Solution: choosing among crystals of space group P31c that contain oxygen by formation energy

Out of 13 crystals of space group P31c that contain oxygen, we want the one with a formation energy of -2.012 eV/atom, within 0.030 eV/atom. Calculations use PBE+U in VASP 6.6.1 and treat one candidate at a time.

The volume per atom of every candidate is already known from previous calculations. The values are collected here:

| candidate | volume per atom (Å³) |
|---|---|
| MnBi3O6 | 15.77 |
| Li2V3ZnO8 | 10.55 |
| Li2Mn3SbO8 | 10.94 |
| V3MnCu2O8 | 11.12 |
| V3Zn2O8 | 11.15 |
| RbVCuO4 | 18.15 |
| VMn3Ag2O8 | 12.14 |
| Mg2V3O8 | 11.06 |
| V3MnAg2O8 | 13.18 |
| CsNiSiO4 | 17.04 |
| Li2V3MnO8 | 10.75 |
| Na2Mn3SbO8 | 12.17 |
| Li2V3NiO8 | 10.37 |

Previous results for crystals of space group P31c that contain oxygen indicate that the formation energy is mostly higher when the volume per atom is larger. That helps us choose among the candidates.

We start with MnBi3O6 and obtain -1.502 eV/atom. The value exceeds the target. Next is V3Zn2O8, with a smaller volume per atom, namely 11.15 Å³. The calculation gives -2.249 eV/atom. A linear estimate from the last two points suggests a volume per atom near 12.62 Å³. The closest remaining candidate is Na2Mn3SbO8, at 12.17 Å³, which gives -1.995 eV/atom. This is the crystal that meets the target of -2.012 eV/atom, so the search is complete.